We look for the share of O replaced by Se that brings the lattice parameter c of AuPO4 (C2/c) to 7.716 Å, with a tolerance of 0.002 Å, using HSE06 calculations in the unnamed code. Calculations are possible at 0, 4.17, 6.25 and 12.5 %, but not at any setting in between.

Starting at 12.5 %, we obtain 7.741 Å. At the extreme setting the value is too high. With no setting further out to try, the search has to continue on the opposite side, and 4.17 % is the next candidate. Its result is 7.716 Å. That is within the tolerance, so the search finishes after two runs.